Let us find, among 11 crystals that contain tungsten, one whose minimum direct gap is 1.551 eV within 0.030 eV. We calculate the candidates one by one with r2SCAN+D3(BJ) in VASP.

Here is the mean nearest-neighbour distance of each candidate, taken from earlier calculations.

| candidate | mean nearest-neighbour distance (Å) |
|---|---|
| WMoTe4 (Cm) | 2.72 |
| WMoSe2S2 (P3m1) | 2.45 |
| W2MoS6 (P3m1) | 2.40 |
| W5Se4S6 (Cm) | 2.43 |
| W2Se3S (P-6m2) | 2.50 |
| W2Mo2Te5S3 (Pm) | 2.53 |
| WMo3Te2S6 (Imm2) | 2.45 |
| WMoTeSe3 (C2/m) | 2.56 |
| W2TeSe3 (C2/m) | 2.56 |
| W4TeSe6S (Cm) | 2.51 |
| W2Se3S (C2/m) | 2.47 |

This trend holds for crystals that contain tungsten in earlier results: a larger mean nearest-neighbour distance mostly comes with a smaller minimum direct gap. It helps us decide which candidate to try.

1. The first candidate is W4TeSe6S. Its minimum direct gap comes out as 1.407 eV.
2. Since the result is too low, WMoSe2S2 comes next. Its mean nearest-neighbour distance of 2.45 Å is smaller. The calculation gives 1.477 eV.
3. This is too low, so a crystal with a smaller mean nearest-neighbour distance is chosen next: W5Se4S6, with a mean nearest-neighbour distance of 2.43 Å. It gives 1.542 eV.

This crystal fits the target, and the search is done.